The task is to find the pressure at which ZrSi3Ge2C2 (R3m) has a lattice parameter a of 3.010 Å, allowing a deviation of 0.006 Å. To do so, we perform calculations with PBEsol in Quantum ESPRESSO. The available settings are limited to 0, 4, 8, 12 and 16 GPa, and the answer must be sought among these.

The first run, at 4 GPa, gives 3.035 Å. The value so far is too high. We know that pressure usually shortens the lattice parameters, so the next setting to try is 8 GPa. It gives 3.007 Å. This is within the tolerance of the target, so the search ends here after two runs.